This section determines the strain along [001] under uniaxial stress at which the density of PbTiO3 (P4mm) reaches 7.748 g/cm³, within 0.005 g/cm³, using PET-MAD-S 1.6 calculations in UPET 0.3.1. Runs can be carried out at -1, -0.5, 0, +0.5 and +1 %, and at no other setting.

The search begins at 0 %, where the result is 7.711 g/cm³.

Physical reasoning fixes the next step. The present value is too low, and stretching a crystal usually lowers its density, so the search continues with −1 %, giving 7.748 g/cm³.

With the result inside the tolerance, the search is complete after two runs.